We looked for the biaxial strain in the (0001) plane at which Mg4TeSeS2 (P3m1) has a volume per atom of 26.09 Å³, to within 0.08 Å³, using PBE in VASP 6.6.1. Runs were only possible at -4.5, -3, -1.5 and 0 %.

Starting at 0 %, we obtained 26.58 Å³.

Because stretching a crystal usually gives it more volume and the last result was too high, the next setting followed directly: −1.5 %. Its run gave 26.08 Å³. With 26.08 Å³ at −1.5 %, the 26.09 Å³ target was reached in two runs.